Which of 13 crystals of space group P-43m has an isotopically pure lattice thermal conductivity at 300 K of 79.8 W/(m K), within 4.0 W/(m K), is examined here with PBEsol in VASP, the isotopically pure lattice thermal conductivity at 300 K being calculated for one candidate at a time. The Debye temperature of each candidate, known from earlier calculations, is listed in the following table.

| candidate | elastic Debye temperature (K) |
|---|---|
| Al4Sb3P | 316.34 |
| Si4GeC3 | 766.32 |
| B4SbP3 | 787.70 |
| MgBe3Se4 | 364.16 |
| GaAl3N4 | 806.31 |
| GaAl3As4 | 365.64 |
| Zn4SeS3 | 332.19 |
| Mg3BeSe4 | 279.28 |
| B4As3N | 781.62 |
| Be4TeS3 | 537.54 |
| MgZn3S4 | 340.80 |
| Mg3ZnSe4 | 243.90 |
| Ga4SbP3 | 367.35 |

Earlier results indicate that, within crystals of space group P-43m, the isotopically pure lattice thermal conductivity at 300 K mostly rises with the Debye temperature: those with a higher Debye temperature have a higher isotopically pure lattice thermal conductivity at 300 K. The search was directed on this basis.

Calculation of Mg3BeSe4 as the first candidate yields 17.0 W/(m K).

To raise the result, a crystal with a higher Debye temperature is selected: Be4TeS3 (537.54 K). Its calculation yields 54.8 W/(m K).

A straight line through the last two results places the target at a Debye temperature of about 708.35 K. Of the remaining candidates, Si4GeC3 comes nearest (766.32 K) and gives 80.8 W/(m K).

The target of 79.8 W/(m K) is reached by Si4GeC3, which gives 80.8 W/(m K).